Using PBEsol in ABINIT 10.8.3, we look for the pressure at which the mean nearest-neighbour distance of LiAlO2 (R-3m) equals 1.9485 Å to within 0.0008 Å. Keep in mind that calculations can be run only at 0, 1.5, 3 and 4.5 GPa, so the answer has to be one of these settings.

At 0 GPa, the first calculation gives 1.9648 Å. The result so far is too high, and pressure usually brings the atoms closer together. On that basis the search continues with 1.5 GPa, which returns 1.9593 Å.

A straight line through the last two runs reaches the target at about 4.4 GPa. The nearest available setting is 4.5 GPa, which gives 1.9490 Å. This meets the target of 1.9485 Å within the tolerance, so no further runs are needed.